Which of 11 sheets that contain tungsten has a minimum direct gap of 1.285 eV, within 0.050 eV? We calculate the minimum direct gap one candidate at a time with r2SCAN+D3(BJ) in VASP.

The following table collects the mean nearest-neighbour distance of the candidates from earlier calculations.

| candidate | form | mean nearest-neighbour distance (Å) |
|---|---|---|
| W2TeSe3 | single layer | 2.5618 |
| W2SnSe2S4 | single layer | 2.4628 |
| WS2 | 4 layers | 2.4056 |
| WAsBr | single layer | 2.5798 |
| W4Se7S | single layer | 2.4881 |
| WMo3Se7S | single layer | 2.4949 |
| W3TeSe2S3 | 2 layers | 2.4737 |
| W2Se3S | 3 layers | 2.4676 |
| Cu2WS4 | single layer | 2.2532 |
| W3SeS5 | 2 layers | 2.4173 |
| W2MoSe3S3 | single layer | 2.4419 |

Earlier results for sheets that contain tungsten show that those with a larger mean nearest-neighbour distance mostly have a smaller minimum direct gap, and this guides the choice.

The search begins with W2MoSe3S3. Its minimum direct gap is 1.753 eV. We are above the target and move to a larger mean nearest-neighbour distance: W2TeSe3, at 2.5618 Å, yields 1.548 eV. To bring the value down, we take WAsBr, a crystal with a larger mean nearest-neighbour distance of 2.5798 Å. The result is 1.017 eV. The search ends without a match. The results so far and the rule that guides the search place the wanted crystal at a mean nearest-neighbour distance between 2.5618 Å and 2.5798 Å, but none of the untried candidates falls in that range. The closest result is that of W2TeSe3, at 1.548 eV.